Screening crystals of space group Pm for a target electronic permittivity

Problem: which of 11 crystals of space group Pm has an electronic permittivity of 4.7, within 0.1? The electronic permittivity is calculated for one candidate at a time with r2SCAN in the unnamed plane-wave code. Before these calculations, all structures were relaxed with a different method, PBE. From earlier calculations we already have the band gap for every candidate:

| candidate | band gap (eV) |
|---|---|
| HfGe5N8 | 1.948 |
| ScAl2InN4 | 2.537 |
| Si5GeN8 | 4.447 |
| SiGe5N8 | 2.706 |
| ZnAl6SiN8 | 3.920 |
| Si2GeN4 | 4.009 |
| Hf5GeN8 | 1.587 |
| Ge5SnN8 | 1.720 |
| ZrSi4GeN8 | 3.137 |
| ScAlGaInN4 | 2.305 |
| ScGa2InN4 | 1.804 |

Since earlier results for crystals of space group Pm show that a larger band gap mostly comes with a lower electronic permittivity, the band gap serves as a guide.

For Hf5GeN8, the first candidate, the result is 6.1.

To bring the value down, ZnAl6SiN8 is calculated (band gap 3.920 eV, larger): 4.4.

As the value falls short of the target, the next candidate should have a smaller band gap. This is ZrSi4GeN8, at 3.137 eV, which gives 4.8.

This is the crystal we were looking for, so the search ends.